Searching crystals of space group I4/mmm for a chosen density of states near the Fermi level

The aim is to find, among 10 crystals of space group I4/mmm, a crystal with a density of states near the Fermi level of 0.88 states/eV per atom, allowing 0.02 states/eV per atom. Calculations with PBEsol in ABINIT are done for one candidate after another.

As a starting point, the following table gives the mean nearest-neighbour distance of each candidate, taken from earlier calculations.

| candidate | mean nearest-neighbour distance (Å) |
|---|---|
| Sr2MoO4 | 2.115 |
| TaW2 | 2.745 |
| Rb | 4.831 |
| HfPd2Si2 | 2.457 |
| Ta3NbC4 | 2.215 |
| ZrFe2Si2 | 2.357 |
| Ti2Cd | 2.802 |
| ZrTi2C3 | 2.139 |
| TaMo2 | 2.731 |
| K2PdF4 | 2.227 |

For crystals of space group I4/mmm, earlier results indicate that the density of states near the Fermi level is mostly higher where the mean nearest-neighbour distance is larger. This relation helps in choosing which candidate to try.

A first calculation on ZrFe2Si2 yields 0.77 states/eV per atom. That falls short of the target, which points to a larger mean nearest-neighbour distance. The next candidate is TaMo2 (2.731 Å), and it yields 0.42 states/eV per atom. For TaMo2, the value moved the wrong way despite its mean nearest-neighbour distance, which shows that other factors play a part. The search goes on. As the value is too low, the next candidate should have a larger mean nearest-neighbour distance. For Rb, with 4.831 Å, the calculation gives 0.89 states/eV per atom. The search thus ends with this crystal, which matches the target of 0.88 states/eV per atom within the tolerance. In total it took three runs.